### Finding the isotropic strain that gives BN (zinc blende) a set band gap

We want the isotropic strain at which the band gap of BN (zinc blende) reaches 4.28 eV, within 0.01 eV. PBEsol calculations in the unnamed code answer this. The runs exist for -5.06, -4, -2.79, -1.83, 0 and +0.88 %, and for no other settings.

Run one uses 0 % and yields 4.30 eV. The result lies too high. A single run cannot show the trend. We test −2.79 % and get 4.38 eV. Fit a straight line to the last two points. It predicts the target at about +0.70 %. At +0.88 %, the nearest setting, we obtain 4.27 eV. The result is within the tolerance, so no further run is needed.